Calculations with PBE in GPAW 26.7.0 serve to establish the strain along [100] under uniaxial stress at which SiGeSn2 (Pmm2) attains a mean nearest-neighbour distance of 2.582 Å, within 0.001 Å. The available runs are restricted to the settings -2.25, -1.5, -0.75 and 0 %.

Starting at 0 %, the calculation returns 2.586 Å.

It is known that stretching a crystal usually moves its atoms apart. With the present value too high, the appropriate next setting is −0.75 %, and it gives 2.582 Å. This meets the target within the tolerance, and the search is concluded.